### SiGe3 (Cm): finding the share of Ge replaced by Ga that gives a chosen lattice parameter c

The question is which share of Ge replaced by Ga gives SiGe3 (Cm) a lattice parameter c of 11.5263 Å, to within 0.0080 Å. I answered it with GFN1-xTB calculations in tblite 0.8.0. Runs are only available at 0, 3.7, 5.56 and 11.11 %.

A first run at 11.11 % gives 11.6163 Å. The value from the first run, at the edge of the available settings, is too high. That leaves one direction only, and 3.7 % gives 11.5313 Å. That is within the tolerance, so the search stops here.